To find the biaxial strain in the (110) plane that gives SiC (zinc blende) an electronic permittivity of 6.98 within 0.01, I ran PBEsol calculations in VASP 6.6.1. The setup allows runs at -3, -1.5, 0, +1.5 and +3 % and at no other settings.

I started at 0 %, which gives 7.07.

This is above the target, and the direction is not yet known. A second run at +1.5 % gives 7.15.

The linear estimate from the last two runs is about -1.7 %. The closest setting available is -1.5 %, giving 7.01.

The last step went the right way but not far enough, so the next run is at -3 %, further on. It gives 6.98.

That is within the tolerance of the target, so the search ends here.